Crystals of three elements: search by elastic constant C44

This search goes through 13 crystals of three elements until one reaches an elastic constant C44 of 38.4 GPa within 4.0 GPa. Calculations use PET-MAD-S 1.6+D3(BJ) in UPET 0.3.1, one candidate at a time.

Known values of mean nearest-neighbour distance from earlier calculations are collected here for all candidates.

```json
[
  {"candidate": "GaInTe2", "structure": "R3m", "mean nearest-neighbour distance (Å)": 2.686},
  {"candidate": "Ru4Si3Ge", "structure": "R3", "mean nearest-neighbour distance (Å)": 2.386},
  {"candidate": "GePbC2", "structure": "P3m1", "mean nearest-neighbour distance (Å)": 2.046},
  {"candidate": "Sb2Te2S", "structure": "P3m1", "mean nearest-neighbour distance (Å)": 2.913},
  {"candidate": "MgZn6Se7", "structure": "R3m", "mean nearest-neighbour distance (Å)": 2.445},
  {"candidate": "CaMoN2", "structure": "P6_3/mmc", "mean nearest-neighbour distance (Å)": 2.195},
  {"candidate": "Sn4Se3S5", "structure": "P3m1", "mean nearest-neighbour distance (Å)": 2.620},
  {"candidate": "CaPb3I8", "structure": "P-3m1", "mean nearest-neighbour distance (Å)": 3.178},
  {"candidate": "ZrSiO4", "structure": "F-43m", "mean nearest-neighbour distance (Å)": 1.670},
  {"candidate": "GaInSe2", "structure": "R3m", "mean nearest-neighbour distance (Å)": 2.558},
  {"candidate": "In3As2P", "structure": "P3m1", "mean nearest-neighbour distance (Å)": 2.585},
  {"candidate": "AlGa2N3", "structure": "P3m1", "mean nearest-neighbour distance (Å)": 1.912},
  {"candidate": "LiGaS2", "structure": "I-42d", "mean nearest-neighbour distance (Å)": 2.308}
]
```

Among crystals of three elements, a larger mean nearest-neighbour distance has mostly gone with a lower elastic constant C44 in earlier results. The search uses this to pick candidates.

The first candidate is GePbC2, with an elastic constant C44 of 64.7 GPa.

Since the value is too high, we choose LiGaS2, whose mean nearest-neighbour distance is larger at 2.308 Å. The result is 36.4 GPa.

The search therefore ends here, with this crystal as the one sought.